At which pressure does the lattice parameter c of InI (Cmcm) come to 4.6694 Å, within 0.0200 Å? We answer this with r2SCAN calculations in VASP 6.6.1. Calculations can be run at 0, 1.5, 3 and 6 GPa and at no other settings.

We start at 0 GPa and obtain 4.8178 Å. It is known that pressure usually shortens the lattice parameters. With the value too high, the next setting is 3 GPa, and it gives 4.5553 Å. By a straight line through the last two points, the target lies near 1.7 GPa. At 1.5 GPa, the closest available, the result is 4.6595 Å. With 4.6595 Å at 1.5 GPa, the target is met after three runs.

All runs described above, in the order made:

```json
[
  {"pressure (GPa)": 0, "c (Å)": 4.8178},
  {"pressure (GPa)": 3, "c (Å)": 4.5553},
  {"pressure (GPa)": 1.5, "c (Å)": 4.6595}
]
```